### Finding the biaxial strain in the (010) plane that sets the volume per atom of WMo3Te6S2 (Imm2)

Here the biaxial strain in the (010) plane is varied until the volume per atom of WMo3Te6S2 (Imm2) lies within 0.030 Å³ of 24.469 Å³. Every run uses r2SCAN+rVV10 and the program VASP. The settings at which a run can be made are 0, +0.5, +1 and +1.5 %, and none besides.

We begin at 0 % and obtain 24.101 Å³.

It is known that stretching a crystal usually gives it more volume. With the present result too low, that points us towards +1 %, and the calculation there gives 24.456 Å³.

This lies within the tolerance, so we are finished after two runs.